## Search over pressure for a given lattice parameter c of WMoP2I2 (P-6m2)

The question addressed here is at which pressure the lattice parameter c of WMoP2I2 (P-6m2) comes to 11.912 Å, allowing a deviation of 0.010 Å. Calculations with PBE+D3(BJ), run in VASP 6.6.1, are used to answer it. The settings available for runs are 0, 2, 4, 6 and 8 GPa, and each run uses exactly one of them.

A first calculation at 0 GPa returns 12.170 Å.

The value so far was too high, and since pressure usually shortens the lattice parameters, the search moved to 4 GPa, which gave 12.020 Å.

According to a linear estimate based on the last two runs, the target is reached at about 6.9 GPa. The nearest available setting is 6 GPa, where the result is 11.963 Å.

Drawing a straight line through the two most recent results puts the target at about 7.8 GPa. The closest setting that can be used is 8 GPa, which gives 11.912 Å.

That result lies close enough to the target of 11.912 Å, and no further runs were needed.